The question was at which biaxial strain in the (0001) plane the strain normal to the plane of Nb2N (P-31m) reached −1.332 %, within 0.300 %. We answered it with PET-OMAD-S calculations in UPET. The answer had to come from runs at -2.4, -1.2, +1.2 and +2.4 %. Those were the only settings allowed.

The first run was at +2.4 %. It gave −2.386 %. We had a value that was too low. The physics was clear: a crystal that is stretched in a plane usually gets thinner across it. So −1.2 % came next. Its result was 1.268 %. A straight line through the last two runs reached the target at about +1.4 %. The nearest available setting was +1.2 %. It gave −1.225 %. That fell within the tolerance. No further run was needed.

All runs described above are collected here, in the order in which they were done.

| strain (%) | normal strain (%) |
|---|---|
| 2.4 | −2.386 |
| −1.2 | 1.268 |
| 1.2 | −1.225 |